## On the strain along [100] under uniaxial stress required for a given density of Rb2PtS2 (Immm)

I searched for the strain along [100] under uniaxial stress that gives Rb2PtS2 (Immm) a density of 5.396 g/cm³, accepting a deviation of 0.004 g/cm³. All runs used PBE with SIESTA 5.4.2. It should be said that the calculations are restricted to -3.6, -2.4, -1.2 and 0 %.

At 0 %, the calculation gives 5.309 g/cm³. Because stretching a crystal usually lowers its density, and the current value is too low, the appropriate next step is -2.4 %. The run there gives 5.366 g/cm³. A straight line through the last two runs reaches the target at about -3.7 %. The nearest available setting is -3.6 %, which gave 5.395 g/cm³. This meets the target within the tolerance. The search is complete after three runs.